There are 8 crystals of space group P4mm to choose from. We want a density of states near the Fermi level of 1.118 states/eV per atom, with a tolerance of 0.010 states/eV per atom. CP2K 2026.2 computes one candidate at a time with PBEsol.

Below, each candidate appears with its known mean atomic mass.

| candidate | mean atomic mass (u) |
|---|---|
| BaScAg2Sb4 | 110.63 |
| Al4CoRh2Ru | 59.22 |
| PdPtIrSi3 | 96.33 |
| AlNiCuAg | 64.27 |
| BaPd2GeP | 90.75 |
| TiTaW2 | 149.12 |
| BaHfAg2Sb4 | 127.33 |
| CrTeO6 | 34.45 |

For crystals of space group P4mm, mean atomic masses and densities of states near the Fermi level mostly rise together in earlier results. So a higher mean atomic mass points to a higher density of states near the Fermi level. The choice follows this rule.

We start with BaPd2GeP. The result is 0.510 states/eV per atom. The value falls short of the target. We pick a higher mean atomic mass. TiTaW2 has 149.12 u and yields 1.121 states/eV per atom. TiTaW2 meets the target with 1.121 states/eV per atom. The search took two runs.